Locating the biaxial strain in the (001) plane that yields a desired in-plane stress for Be2C (antifluorite)

We determine the biaxial strain in the (001) plane at which Be2C (antifluorite) attains an in-plane stress of -14.79 GPa to within 2.00 GPa, using PBEsol in VASP 6.6.1. Only the settings -3, -1.5, +1.5 and +3 % are admissible for the calculations.

We start at -1.5 % and obtain -9.46 GPa. -3 % is chosen next because the value is too high and more stretching needs more tensile stress. This run gives -20.05 GPa. Between the neighbouring settings -3 % and -1.5 %, the results enclose the target of -14.79 GPa without either falling inside the tolerance. The best available value is -20.05 GPa, obtained with -3 %. Interpolating linearly, the target would be reached at about -2.3 %.